# Mn2AlCo (F-43m): setting the strain normal to the plane by adjusting the biaxial strain in the (110) plane

You wanted to know what biaxial strain in the (110) plane brings the strain normal to the plane of Mn2AlCo (F-43m) to 1.081 %, give or take 0.200 %. I ran r2SCAN+rVV10 calculations in the unnamed code to find out. The calculations can only be run at -3, -1.5, +1.5 and +3 %.

I started at −3 %, which gave 1.954 %.
So far the value had come out too high. As a crystal that is stretched in a plane usually gets thinner across it, the sensible next step was −1.5 %, and that run gave 0.991 %.
That falls within the tolerance, so no further runs were needed.